At what biaxial strain in the (001) plane does the mean nearest-neighbour distance of BaHf2PbO6 (P4/mmm) come to 2.17 Å within 0.01 Å? I determined this with LDA calculations in VASP 6.6.1. The available runs cover -3, -2, -1 and 0 % and nothing in between.

At 0 % the result is 2.22 Å. At this point the value was too high, and it is known that stretching a crystal usually moves its atoms apart. Following that, I tried −2 %, which gave 2.19 Å. A linear estimate gives about −3.3 %. The nearest available setting is −3 %, and there the value is 2.17 Å. That is close enough, so no further runs were needed.